The question here is at which biaxial strain in the (001) plane the maximum zone-centre phonon frequency without LO shift of Si5Ge4C (Imm2) reaches 503.0 cm⁻¹, within 0.7 cm⁻¹, and we answer it with MACE-MPA-0 calculations in MACE 0.3.16. Only the settings 0, +0.5, +1 and +1.5 % are available for runs, so the search is limited to these.

At +1 %, the first calculation yields 507.7 cm⁻¹. The value is too high, and one run cannot show which direction helps, so we add a run at +0.5 %, giving 512.4 cm⁻¹. Drawing a straight line through the last two results puts the target near +1.50 %, so we run at +1.5 %, the closest setting available, and get 503.3 cm⁻¹. The result is within the tolerance, which completes the search after three runs.